## Density of NbSi2 (I4/mmm) as a function of biaxial strain in the (001) plane

At which biaxial strain in the (001) plane does the density of NbSi2 (I4/mmm) reach 5.483 g/cm³, within 0.006 g/cm³? This is determined by calculations with PBE in GPAW 26.7.0. No settings other than -0.5, 0, +0.5 and +1 % were considered in the calculations.

The search is started at +0.5 %, where 5.521 g/cm³ is obtained. The next run used +1 %, which gave 5.479 g/cm³. This setting was chosen on the side indicated by physics, since stretching a crystal usually lowers its density and the preceding value was too high. This value lies within the tolerance, so the search was concluded after two runs.